A hunt through crystals of two elements for a given longitudinal speed of sound

Which of 12 crystals of two elements has a longitudinal speed of sound of 5.47 km/s, within 0.10 km/s? We calculate the longitudinal speed of sound of one candidate at a time with PBEsol in the unnamed plane-wave code. Earlier work has calculated the mean nearest-neighbour distance for all candidates. The table lists them.

```
candidate            mean nearest-neighbour distance (Å)
Al2Ir (P-62m)                                      2.569
ScCo (CsCl type)                                   2.659
SnO2 (I4_1/amd)                                    2.063
NiMo3 (Pm-3n)                                      2.486
NiW3 (Cu3Au type)                                  2.730
AlIr7 (Fm-3m)                                      2.703
WMo3 (P4/mmm)                                      2.716
NiO (R-3m)                                         2.060
Rh3Mo (Cu3Au type)                                 2.694
Ag3Pt (Cu3Au type)                                 2.835
ThPt2 (cubic Laves)                                2.892
ThSn3 (Cu3Au type)                                 3.314
```

Earlier data on crystals of two elements suggest that the mean nearest-neighbour distance and the longitudinal speed of sound move apart: a larger mean nearest-neighbour distance mostly comes with a lower longitudinal speed of sound. The choice of candidates follows this. First up is Rh3Mo, yielding 6.60 km/s. To bring the value down, we try Ag3Pt, with a mean nearest-neighbour distance of 2.835 Å, which is larger. It returns 3.94 km/s. A straight line through the last two results puts the target at a mean nearest-neighbour distance of about 2.754 Å. Of the remaining candidates, NiW3 comes nearest with 2.730 Å, and it gives 4.87 km/s. That is too low, so we pick a crystal with a smaller mean nearest-neighbour distance: AlIr7, with 2.703 Å. It gives 5.55 km/s. With that, the search finds its crystal and ends.